We look for the biaxial strain in the (0001) plane that brings the density of SiSn3C2 (P3m1) to 5.87 g/cm³ within 0.03 g/cm³, using rVV10 in the unnamed plane-wave code. Runs are possible at -2.4, -1.2, 0, +1.2 and +2.4 %, and at no other setting.

The first run, at +2.4 %, gives 5.49 g/cm³. We know that stretching a crystal usually lowers its density. With the current value too low, this points to 0 %, which yields 5.72 g/cm³. The last two runs, joined by a straight line, reach the target near -1.6 %. The run at -1.2 %, the nearest setting, returns 5.86 g/cm³. With this run the target 5.87 g/cm³ is met within the tolerance. The search is complete after three runs.